The task is to find the pressure that brings the lattice parameter a of TiB2 (P6/mmm) to 3.0037 Å, within 0.0030 Å. Each run uses PBE in CP2K 2026.2. Only the settings 0, 4, 8, 12 and 16 GPa are available for this search.

At 0 GPa, the first calculation gives 3.0291 Å.

The current value is too high. It is known that pressure usually shortens the lattice parameters. This points the search to 8 GPa, and the run there gives 3.0027 Å.

The value falls within the tolerance of the target, which ends the search.